## Selecting from crystals of space group P2/m by volume per atom

This brief records a search among 11 crystals of space group P2/m for a volume per atom of 9.74 Å³ (tolerance 0.20 Å³). Each candidate is calculated in turn with VASP 6.6.1 at the LDA level. The mean atomic mass of each candidate is already known and is listed below.

```
candidate  mean atomic mass (u)
NbRuN2                       55
YScB2N4                      26
YScIn2N4                     52
Sc2AlInN4                    36
LiAg2                        74
HfV2MoS8                     53
NbMo3                        95
HfTi2CrN4                    48
YScAl2N4                     30
ScInCu2O4                    44
YScGa2N4                     41
```

In earlier results for crystals of space group P2/m, the mean atomic mass and the volume per atom mostly rise together, so that a higher mean atomic mass tends to accompany a larger volume per atom. This informs the choice of candidate.

Calculation begins with YScAl2N4, which gives 10.32 Å³.

The last value being too high, YScB2N4 follows, with a lower mean atomic mass of 26 u. It returns 9.58 Å³.

With this result inside the tolerance, the crystal is identified and the search stops.